At which pressure does the volume per atom of TaAl3 (I4/mmm) come to 15.3 Å³, within 0.1 Å³? This question is addressed by vdW-DF-C09 calculations performed with SIESTA. The settings considered here are limited to 0, 4, 8 and 16 GPa.

The first calculation, at 16 GPa, gives 14.3 Å³. The present value is too low. Because pressure lowers the volume per atom, the appropriate next setting is 8 GPa, and this yields 15.0 Å³.

A straight line through the last two runs reaches the target at approximately 4.6 GPa. The nearest available setting, 4 GPa, gives 15.3 Å³. This value meets the target within the tolerance, and no further calculations are required.

The table below collects every run reported here, in the sequence in which it was performed.

| pressure (GPa) | volume per atom (Å³) |
|---|---|
| 16 | 14.3 |
| 8 | 15.0 |
| 4 | 15.3 |